The question is at which biaxial strain in the (100) plane the mean nearest-neighbour distance of In6As5P (Cm) reaches 2.605 Å, within 0.002 Å. We answer it with r2SCAN calculations in the unnamed plane-wave code. We can only run the calculation at a fixed set of settings, namely -4.5, -3, -1.5 and 0 %.

We start at 0 % and get 2.616 Å.

The value so far is too high. We know that stretching a crystal usually moves its atoms apart, so the next setting should lie on the side that corrects this. That points to -1.5 %, which gives 2.605 Å.

Since this is within the tolerance of the target value, there is no need for another run.